We determine the biaxial strain in the (001) plane at which TlCuSe2 (I-42d) attains a density of 6.763 g/cm³ to within 0.005 g/cm³, using PBE+D3(BJ) in CP2K. Only the settings -0.75, 0, +0.75 and +1.5 % are admissible for the calculations.

The search begins at -0.75 %, with a result of 6.828 g/cm³. +0.75 % is chosen next because the value is too high and stretching a crystal usually lowers its density. This run gives 6.765 g/cm³. The search is complete after two runs, since this value matches the target within the tolerance.